The strain along [100] under uniaxial stress needed for a target mean nearest-neighbour distance in Si3Ge3N8 (C2)

This search looks for the strain along [100] under uniaxial stress at which the mean nearest-neighbour distance of Si3Ge3N8 (C2) hits 1.7807 Å to within 0.0004 Å, using PET-OMat-S as implemented in UPET. Calculations can be done at 0, +1.2, +2.4 and +3.6 %, and at no other setting.

A first calculation at +1.2 % yields 1.7755 Å.

The value so far is too low. Since stretching a crystal usually moves its atoms apart, the next setting to try is +2.4 %, which gives 1.7782 Å.

Drawing a straight line through the last two points puts the target near +3.5 %. So we go to +3.6 %, which gives 1.7808 Å.

That meets the target of 1.7807 Å within the tolerance, so no further runs are needed.